**Screening of crystals that contain hafnium with respect to formation energy**

A crystal with a formation energy of −1.1023 eV/atom, within 0.0800 eV/atom, was searched for among 13 crystals that contain hafnium. To this end, the formation energy was computed with GPAW 26.7.0, using r2SCAN, for one candidate at a time. Values of the mean atomic mass, available for all candidates beforehand, are collected below.

<table>
<tr><th>candidate</th><th>mean atomic mass (u)</th></tr>
<tr><td>Hf3Si3P8 (C2)</td><td>61.97</td></tr>
<tr><td>Hf6AlSn (Pm-3)</td><td>152.08</td></tr>
<tr><td>HfW2SnO10 (Pm)</td><td>58.92</td></tr>
<tr><td>HfTiN2 (Pmmn)</td><td>63.59</td></tr>
<tr><td>ZrHf5S2 (C2)</td><td>130.97</td></tr>
<tr><td>HfPt2 (I4/mmm)</td><td>189.55</td></tr>
<tr><td>HfGe2 (Cmcm)</td><td>107.92</td></tr>
<tr><td>Zr2Hf4CN5 (Cm)</td><td>81.54</td></tr>
<tr><td>Hf2TiVN4 (P4mm)</td><td>63.98</td></tr>
<tr><td>ZrHfCN (P3m1)</td><td>73.93</td></tr>
<tr><td>Hf3Ti3Mo2N4 (C2)</td><td>77.25</td></tr>
<tr><td>HfTaIr6 (Fm-3m)</td><td>189.09</td></tr>
<tr><td>Hf3TiO8 (Cmmm)</td><td>59.28</td></tr>
</table>

The choice of the next candidate was based on earlier results for crystals that contain hafnium, according to which a higher mean atomic mass is mostly accompanied by a higher formation energy.

The first candidate was ZrHfCN, for which a formation energy of −1.3743 eV/atom was obtained. Since the value fell short of the target, Hf3Ti3Mo2N4, with a higher mean atomic mass of 77.25 u, was calculated next, yielding −1.1149 eV/atom. This crystal is therefore the one that was sought, and the search was ended.